Using LDA in SIESTA 5.4.2, candidates from 8 crystals of space group Imm2 are calculated one after the other until one has a Fermi velocity within 0.080 ×10⁵ m/s of 3.111 ×10⁵ m/s.

For guidance, the table gives the known mean atomic mass of every candidate.

```
candidate  mean atomic mass (u)
VNiPt                    101.57
FeNiPd                    73.65
TiNbMo2                   83.17
FeCoNi                    57.82
Ti2SeS                    51.69
NbNiPt                   115.56
NiPtMo                   116.57
Nb2AsP                    72.93
```

Earlier results for crystals of space group Imm2 show that those with a higher mean atomic mass mostly have a higher Fermi velocity. This guides the choice among the candidates.

A first calculation on NbNiPt returns 4.631 ×10⁵ m/s. Too high. Next is Nb2AsP, which has a lower mean atomic mass (72.93 u), giving 3.307 ×10⁵ m/s. Above target, so the next pick is FeCoNi, whose mean atomic mass, 57.82 u, is lower. Result: 2.237 ×10⁵ m/s. No crystal found for the target of 3.111 ×10⁵ m/s. According to the guiding rule and the results collected, a suitable crystal would have its mean atomic mass somewhere from 57.82 u to 72.93 u. None of the remaining untried candidates has a mean atomic mass in that window. Closest was Nb2AsP, at 3.307 ×10⁵ m/s.